## Tuning the density of Ta2ZnO6 (P4_2/mnm) by strain along [110] under uniaxial stress

This search concerned the strain along [110] under uniaxial stress needed for Ta2ZnO6 (P4_2/mnm) to reach a density of 8.197 g/cm³, within 0.008 g/cm³. The density was calculated with PET-OMat-S, using UPET 0.3.1. Runs were possible at -2.4, -1.6, -0.8 and 0 % and at no intermediate or further settings.

A first run was made at 0 % and gave 8.137 g/cm³. The result up to this point had been too low. As stretching a crystal usually lowers its density, -1.6 % lay on the side that should correct this, and it gave 8.220 g/cm³.

A linear estimate from the last two runs put the target at about -1.16 %, so the next run was made at the nearest available setting, -0.8 %. It gave 8.179 g/cm³. The target of 8.197 g/cm³ lay between the results for -1.6 % and -0.8 %, which were neighbouring settings, but neither result was within the tolerance. The closer of the two was -0.8 %, with 8.179 g/cm³. A straight line between the two results reached the target at about -1.15 %.